# Strain along [001] under uniaxial stress as a control on the band gap of MgO (rock salt)

This search looks for the strain along [001] under uniaxial stress that brings the band gap of MgO (rock salt) to 4.50 eV within 0.01 eV. All runs use PBEsol in Quantum ESPRESSO. Only the settings -2, -1, 0, +1 and +2 % were available for the runs.

The first run, at 0 %, gives 4.63 eV.
Since the value is above the target and a single run gives no direction, a second run follows at −1 %, giving 4.68 eV.
According to a straight line through the two latest runs, the target should be met near +2.6 %. The nearest setting, +2 %, gives 4.50 eV.
This is within the tolerance, and the search ends after three runs.